# Thickness of a film with (11-20) faces and the band gap of CdS (NiAs type)

The task for CdS (NiAs type) is to find the thickness of a film with (11-20) faces that brings its band gap to 1.91 eV, within 0.06 eV, using HSEsol calculations in VASP 6.6.1. Before these calculations, all crystal structures had been relaxed with PBE. Of all possible settings, only 3.8, 7.6, 11.5 and 15.3 Å can be used in a run.

First run at 11.5 Å: 2.26 eV. The value lies above the target. Since one run cannot tell which direction helps, a second is made at 7.6 Å, with 2.53 eV. Next comes 15.3 Å, on the other side, because the previous step led away from the target. It yields 1.88 eV. That is within tolerance, so the search stops here.